Screening of crystals that contain selenium for a target band gap

The task is to find which of 16 crystals that contain selenium has a band gap of 2.97 eV, within 0.10 eV. The band gap is calculated for one candidate at a time with PBE0 in VASP. Structures were taken from a prior relaxation with PBE.

The table below gives the mean atomic mass for each candidate.

```
candidate            mean atomic mass (u)
Zn3Hg2Te2Se2S (Cm)                  104.3
Zn3HgTe2SeS (Cm)                     95.4
MgMnSe2 (P-4m2)                      59.3
RbK3Te4Se (R3m)                      88.0
CsRbSc2Se4 (C2/m)                    78.0
Cs3K3ZnSe4 (P6_3mc)                  81.6
ZnCdTeSe (Pmm2)                      96.1
Cd4TeSe2S (P3m1)                     95.9
Cd2TeSe (P3m1)                      107.8
Mg6Se5S (Cm)                         47.7
BaSe (rock salt)                    108.2
MnSe (wurtzite)                      67.0
BeCdTeSe (Pmm2)                      82.0
CsInTeSe (Pmm2)                     113.6
ScInSe3 (P6_3/mmc)                   79.3
Mg2Hg2TeSe3 (P3m1)                  101.8
```

Among crystals that contain selenium, a higher mean atomic mass has mostly been found together with a smaller band gap in earlier results. This trend is used to select candidates.

The first candidate is ScInSe3. Its band gap comes out as 1.41 eV. Since the value is below the target, Mg6Se5S is chosen next for its lower mean atomic mass of 47.7 u. It yields 4.27 eV. The linear estimate is a mean atomic mass of about 62.1 u. Among the candidates not yet calculated, MgMnSe2 is closest with 59.3 u. It gives 4.08 eV. Above target. Next is CsRbSc2Se4, with a higher mean atomic mass (78.0 u). Result: 3.08 eV. The four runs completed do not yield the wanted crystal. Taken together with the search rule, they bound its mean atomic mass between 78.0 u and 79.3 u. None of the candidates not yet computed has a mean atomic mass in that interval, so the search stops here. The closest result was CsRbSc2Se4's, at 3.08 eV.